The question is at which biaxial strain in its plane the band gap of Sb2Te3 (single layer) reaches 0.616 eV, within 0.030 eV. Calculations with PBE in CP2K 2026.2 answer it. No settings other than -3, -1.5, 0, +1.5 and +3 % were accessible to the calculations.

At 0 %, the first run yields 0.669 eV. With the value too high and only one run so far, a second run at -3 % is needed. It yields 0.853 eV. By a linear estimate from the last two runs, the target lies at about +0.9 %. The nearest setting, +1.5 %, yields 0.524 eV. The search ends without a match. The settings 0 % and +1.5 % are neighbours whose results bracket the target of 0.616 eV, though both miss the tolerance. The closest result is that of 0 %, at 0.669 eV, and a linear estimate puts the target at about +0.5 %.